The density of Zn3CdO4 (Pm) was to be brought to 5.95 g/cm³, within 0.02 g/cm³, by choosing the biaxial strain in the (001) plane. Each run used PBE in the unnamed plane-wave code. Runs were possible only at -3, -1.5, 0, +1.5 and +3 %.

Run 1 was made at +3 % and gave 5.64 g/cm³. It is known that stretching a crystal usually lowers its density. Because the current value was too low, 0 % was chosen next. It gave 5.79 g/cm³. The last two results, joined by a straight line, pointed to about -3.2 %. The nearest setting was -3 %, which gave 5.95 g/cm³. As this lay within the tolerance, the search stopped here, having used three runs.